Which of 11 crystals of space group Pm has an effective hole mass of 0.220 mₑ, within 0.030 mₑ? Candidates are calculated one after another with r2SCAN+rVV10 in VASP. Relaxed structures served as input, obtained beforehand with rev-vdW-DF2. Earlier calculations give the band gap of each candidate, as listed below.

| candidate | band gap (eV) |
|---|---|
| Ge3SnSe2S2 | 0.930 |
| Ge3SnTe2Se2 | 0.394 |
| WMoSeS3 | 1.028 |
| Ge8Se7S | 0.909 |
| Ge2Bi3SbTe8 | 0.554 |
| Sn4TeSe2S | 0.660 |
| Ge3SnTe2S2 | 0.622 |
| Sn2BiSb3Te8 | 0.298 |
| Cr3WO12 | 1.248 |
| Ge3SnTeSeS2 | 0.457 |
| GeSnPb2S4 | 0.968 |

Among crystals of space group Pm, a larger band gap has mostly gone with a larger effective hole mass in earlier results, and the search uses this to choose.

1. Starting with Ge3SnTeSeS2 gives 0.938 mₑ.
2. Since the result exceeds the target, Sn2BiSb3Te8 follows, its band gap being smaller at 0.298 eV. The result is 0.055 mₑ.
3. Joining the two latest results by a straight line points to a band gap of roughly 0.328 eV. Ge3SnTe2Se2, with 0.394 eV, is nearest among those left and yields 0.214 mₑ.

Here the crystal that was looked for is found, and no further candidates are needed.